### Finding the share of B replaced by Al that gives BN (zinc blende) a chosen mean nearest-neighbour distance

Here we search for the share of B replaced by Al that gives BN (zinc blende) a mean nearest-neighbour distance of 1.90 Å, to within 0.02 Å. The calculations are done with PBE, using CP2K. To answer this, we work with a short list of settings: 0, 25, 50, 75 and 100 %. No other settings can be used for the runs.

The first run, at 0 %, gives 1.57 Å. A value that is too low at an extreme setting narrows the search a good deal: only the settings on one side are left. Following this, we move on to 50 %. The calculation gives 1.70 Å.

The last step went the right way but not far enough, so the next run is at 100 %, further on. It gives 1.91 Å. That result lies within the tolerance, and we can stop here. The search took three runs.